**Finding the biaxial strain in the (001) plane that gives YSc6InN8 (Cmmm) a desired density**

For YSc6InN8 (Cmmm), we searched for the biaxial strain in the (001) plane that brings the density to 4.66 g/cm³, allowing a deviation of 0.02 g/cm³, using PBE as implemented in VASP. Runs are available at 0, +1.5, +3 and +4.5 % and at no other settings.

The first run, at 0 %, gives 5.00 g/cm³. The value so far is too high. Since stretching a crystal usually lowers its density, the next run moved to +3 %, which gave 4.78 g/cm³. The linear estimate based on the last two runs is about +4.6 %. Running at +4.5 %, the nearest setting on offer, gives 4.67 g/cm³. This is within the tolerance of the target value, so the search ends here after three runs.

All of the runs described above are summarised in the following table, in chronological order.

```
strain (%),density (g/cm³)
0,5.00
3,4.78
4.5,4.67
```